For MgTiO3 (R-3), we look for the thickness of a film with (0001) faces that gives an electron affinity of 2.094 eV, to within 0.005 eV. Each run is a PBE calculation in the unnamed code. Only the settings 4.7, 9.4, 14 and 18.7 Å are open to calculation, and no values in between can be tried.

The search opens with a run at 14 Å, which gives 1.998 eV. Too low, then. One point says nothing about direction, so we add a run at 4.7 Å and obtain 2.097 eV. That is close enough to the target of 2.094 eV, so we stop.